This search covers 8 crystals of space group P4mm that contain chlorine and targets a mean nearest-neighbour distance of 2.8370 Å within 0.0200 Å. The mean nearest-neighbour distance is calculated for each candidate in turn, with PBEsol in GPAW. The table below gives the known mean atomic mass of every candidate.

| candidate | mean atomic mass (u) |
|---|---|
| CsInBrCl | 90.8 |
| CsSrBrCl2 | 74.3 |
| Cs2LiInCl4 | 66.2 |
| NaInBrCl | 63.3 |
| Sr2H2BrCl | 48.8 |
| CuPb2H4Cl2O4 | 47.5 |
| Cs2LiAgCl4 | 65.3 |
| NaSr2SiCl | 52.4 |

In earlier results for crystals of space group P4mm that contain chlorine, candidates with a higher mean atomic mass were mostly those with a larger mean nearest-neighbour distance. This informs which one we try next.

The first candidate is NaInBrCl, with a mean nearest-neighbour distance of 3.0550 Å.

The value is above the target. The next candidate should have a lower mean atomic mass. NaSr2SiCl has 52.4 u, and it gives 2.9567 Å.

To bring the value down, the search moves to a lower mean atomic mass and takes Sr2H2BrCl (48.8 u), which gives 2.6761 Å.

The search ends without a hit. Going by the results so far and the rule we followed, the mean atomic mass of the wanted crystal should lie between 48.8 u and 52.4 u. None of the untried candidates meets this. For reference, the nearest result was 2.9567 Å, for NaSr2SiCl.